### Adjusting biaxial strain in the (001) plane to reach a target mean nearest-neighbour distance for Al3Rh2Ir (C2/m)

Which biaxial strain in the (001) plane gives Al3Rh2Ir (C2/m) a mean nearest-neighbour distance of 2.5018 Å, within 0.0060 Å? Each run is a PBEsol calculation in VASP 6.6.1. Calculations can be done at -3.6, -2.4, -1.2 and 0 % only.

Starting at 0 %, the result is 2.5694 Å. Current value: too high. It is known that stretching a crystal usually moves its atoms apart. This points to -2.4 % as the next setting, and it gives 2.5176 Å. From a linear estimate, the target lies at about -3.1 %. Running the nearest setting, -3.6 %: 2.4868 Å. No setting meets the tolerance. The target of 2.5018 Å lies between the results for -3.6 % and -2.4 %, two neighbouring settings, but neither is close enough. The closer one is -3.6 %, at 2.4868 Å. A straight line between the two results reaches 2.5018 Å at about -3.0 %.